## Finding the pressure at which YInPt2P (P4/nmm) reaches a target lattice parameter a

For YInPt2P (P4/nmm), which pressure brings the lattice parameter a to 4.258 Å? We accept a result within 0.008 Å. Calculations are done with PBEsol, using the unnamed plane-wave code. Runs are possible only at 0, 5, 10 and 15 GPa.

Starting at 5 GPa gives 4.310 Å. The current result is too high. We know that pressure usually shortens the lattice parameters. So we move to 10 GPa. The result there is 4.255 Å. The result lies within the tolerance, so the search is over. Between the runs, an interpolation puts exactly 4.258 Å at about 9.73 GPa.